**Picking one of the crystals of space group P4/mmm that contain palladium to match a formation energy**

The aim is to find, among 13 crystals of space group P4/mmm that contain palladium, one with a formation energy of -0.3111 eV/atom (tolerance 0.0300 eV/atom). Each candidate is calculated in turn with PBE in GPAW 26.7.0.

The table lists the volume per atom for each candidate, from previous calculations.

```
candidate    volume per atom (Å³)
Mg2ZnPd                    17.011
Ti2ZnPd                    15.754
TiPdSi2                    14.342
Cs2PdCl4                   38.947
Fe2PdPt                    13.961
PdIr                       14.773
Fe5Co2Ni2Pd                12.078
NiPd                       13.246
BaPd2P2                    21.204
Pd2SiGe                    15.495
Al4NiPd                    16.546
HfPdGe2                    17.051
Fe2CoPd                    12.771
```

The choice is guided by earlier results for crystals of space group P4/mmm that contain palladium, where a larger volume per atom mostly came with a lower formation energy. I started with Al4NiPd. Result: -0.4281 eV/atom. The result is too low. PdIr, whose volume per atom is 14.773 Å³ and so smaller, gives 0.1959 eV/atom. A straight line through the last two results puts the target at a volume per atom of about 16.214 Å³. The closest remaining candidate is Ti2ZnPd (15.754 Å³), which gives -0.3314 eV/atom. That is close enough to -0.3111 eV/atom to be within the tolerance, so this crystal is the one sought.